# Searching films that contain gold for a target density of states near the Fermi level

We want a crystal with a density of states near the Fermi level of 0.366 states/eV per atom, give or take 0.004 states/eV per atom, from a set of 8 films that contain gold. Each candidate gets its own r2SCAN calculation in GPAW. For reference, the table below gives the mean nearest-neighbour distance of the candidates, taken from earlier calculations.

| candidate | crystal structure | film | mean nearest-neighbour distance (Å) |
|---|---|---|---|
| Li2AgAu2(0001) | – | 12 Å, Li at the surface | 2.66 |
| Cu2AgAu2(0001) | – | 12 Å, Cu at the surface | 2.70 |
| Ag3Au2(0001) | – | 12 Å, Ag at the surface | 2.88 |
| Al2Au(111) | antifluorite | 3.5 Å | 2.51 |
| Ag5Au4(110) | I4/mmm | 12.2 Å | 2.89 |
| AgAu2Pd2(0001) | – | 12 Å, Pd at the surface | 2.84 |
| Ga2Au(111) | antifluorite | 7.0 Å | 2.62 |
| AgAu2(0001) | CdI2 type | 7.0 Å | 2.90 |

We can use a trend seen before in films that contain gold: a larger mean nearest-neighbour distance mostly comes with a lower density of states near the Fermi level. It points to the next candidate.

For Ag5Au4(110), the first candidate, the calculation gives 0.277 states/eV per atom. The result is too low. We move to Cu2AgAu2(0001), whose mean nearest-neighbour distance is smaller at 2.70 Å, and get 0.295 states/eV per atom. That is below the target. A crystal with a smaller mean nearest-neighbour distance should help, so Al2Au(111) (2.51 Å) is next, giving 0.366 states/eV per atom. Found it after three runs. The search ends.